This memo describes a search among 9 crystals of space group P4/mmm for one with a formation energy of -2.9817 eV/atom, within 0.1000 eV/atom. Candidates are calculated one by one with PBEsol in Quantum ESPRESSO 7.5.

The mean atomic mass of each candidate is already known and is listed below.

```
candidate,mean atomic mass (u)
La2ZrNiO6,52.4
PdPt3,172.9
TeSe,103.3
LaYSc2O6,41.4
CdSnS2,73.8
NaInO,51.3
Ba2ZrTaO6,64.3
CoNi6Cu,59.3
Mg2HfSnO6,44.2
```

Previous results for crystals of space group P4/mmm suggest that a higher mean atomic mass is mostly accompanied by a higher formation energy. The next candidate is chosen on this basis.

The first candidate is CdSnS2, whose formation energy comes out as -0.4884 eV/atom. With the result too high, a candidate with a lower mean atomic mass is selected, namely LaYSc2O6 at 41.4 u. It yields -3.3040 eV/atom. Drawing a straight line through the two most recent results gives a mean atomic mass of roughly 45.1 u. Among those left, Mg2HfSnO6 (44.2 u) is nearest and yields -2.1309 eV/atom. Outcome: the target of -2.9817 eV/atom was not reached. Taken together with the guiding rule, the results so far place the wanted mean atomic mass between 41.4 u and 44.2 u. No candidate not yet tried has a value in that interval, and the search has accordingly been stopped. The closest value obtained was -3.3040 eV/atom, for LaYSc2O6.